## Finding the biaxial strain in the (001) plane that gives SiGeSn2O8 (Immm) a chosen volume per atom

The question is which biaxial strain in the (001) plane brings the volume per atom of SiGeSn2O8 (Immm) to 9.98 Å³, within 0.02 Å³. Calculations with rigid-ion Morse in LAMMPS answer it. The set of possible settings is limited to -2.25, -1.5, -0.75 and 0 %.

Starting at -0.75 % yields 10.23 Å³.

The value so far is too high. It is known that stretching a crystal usually gives it more volume. This points to -2.25 %. The run there gave 9.99 Å³.

The result lies within the tolerance. No further runs are needed.